For Ge (P4_32_12), the question is what thickness of a hydrogen-capped film with (001) faces gives a minimum direct gap of 2.3 eV, within 0.1 eV. Runs at different settings were calculated in GPAW with r2SCAN. A separate method, PBEsol, was used to relax the crystal structures before these calculations were made. Calculations can only be carried out at the following settings: 5.3, 7, 8.8 and 10.5 Å.

Starting at 8.8 Å, the calculated value is 1.8 eV. This is lower than the target. To see which direction helps, a second run is made at 7 Å, with a result of 1.9 eV. This moved in the right direction, but not by enough. A run further on, at 5.3 Å, gives 2.4 eV. This meets the target of 2.3 eV within the tolerance, and the search ends.

To make the steps easier to follow, every run described above is listed in the table below in the order it was made.

| thickness (Å) | minimum direct gap (eV) |
|---|---|
| 8.8 | 1.8 |
| 7 | 1.9 |
| 5.3 | 2.4 |